The surface energy of YRh (CsCl type) and the thickness of a film with (110) faces needed to reach a given value

We now ask at which thickness of a film with (110) faces the surface energy of YRh (CsCl type) reaches 1.282 J/m², to within 0.007 J/m², and we answer this with calculations using PBEsol in VASP. The only settings at which we can run the calculation are 4.8, 9.6, 14.4 and 19.1 Å.

Our first run is made at 9.6 Å and returns 1.410 J/m².
The value is above the target, but from one run alone we cannot tell in which direction to go. A second run at 4.8 Å gives 1.280 J/m².
Since this is within the tolerance of the target, the search ends at this point.